The strain along [0001] under uniaxial stress at which Zr5Hf3N8 (P-6m2) attains a prescribed density

The aim is to find the strain along [0001] under uniaxial stress at which the density of Zr5Hf3N8 (P-6m2) reaches 9.848 g/cm³ within 0.009 g/cm³. Each run uses PET-OMAD-S in UPET 0.3.1. Only the settings -1.5, -0.75, 0, +0.75 and +1.5 % are available for calculation.

Run 1 is at 0 % and gives 9.888 g/cm³. The search has so far given a value that is too high. We used the fact that stretching a crystal usually lowers its density to choose the next setting. That setting is +0.75 %. The result is 9.847 g/cm³.

The target is met within the tolerance. The search ends with this run. Exactly 9.848 g/cm³ corresponds to about +0.732 % when interpolated between the runs.